We want to find the biaxial strain in the (001) plane at which TaNbSe8 (P422) has a mean nearest-neighbour distance of 2.598 Å, give or take 0.002 Å. To do so, we run calculations with PBE in Quantum ESPRESSO 7.5. It helps to keep in mind that the calculations cover just 0, +0.8, +1.6 and +2.4 %, and nothing beyond these settings.

A first calculation at +1.6 % yields 2.628 Å.

It is known that stretching a crystal usually moves its atoms apart. Because the result obtained so far is too high, the next run uses 0 %, and it yields 2.599 Å. That result lies within the tolerance, and the search ends here, after two runs.